The lattice parameter a of BaSrZr2S6 (P-6m2) depends on the pressure. We look for the setting that gives 6.7962 Å, within 0.0050 Å. Each run uses PET-MAD-S 1.6 in UPET. We can run the calculation only at 0, 0.5, 1 and 2 GPa.

The search starts at 0 GPa, with a result of 6.8485 Å. Here pressure usually shortens the lattice parameters. Our result is too high, so 0.5 GPa is the sensible next step. It yields 6.8216 Å. Fit a straight line to the last two points. It predicts the target at about 0.97 GPa. At 1 GPa, the nearest setting, we obtain 6.7946 Å. This is close enough. We end the search here.